Finding the shear strain between [110] and [001] that gives MgO (rock salt) the band gap we want

To find the shear strain between [110] and [001] at which the band gap of MgO (rock salt) comes to 5.44 eV (within 0.01 eV), I did a series of r2SCAN calculations with the unnamed code. Keep in mind that the calculations can only be done at 0, +1.8, +3.6 and +5.4 %.

At 0 %, the first result was 5.68 eV. After the first result came back too high at an end of the range, the search could only go one way. +3.6 % was next in line and returned 5.53 eV. Drawing a straight line through the last two results puts the target near +5.8 %, so I went to the closest setting, +5.4 %, and got 5.45 eV. With 5.45 eV at +5.4 %, the target of 5.44 eV is reached, in three runs altogether.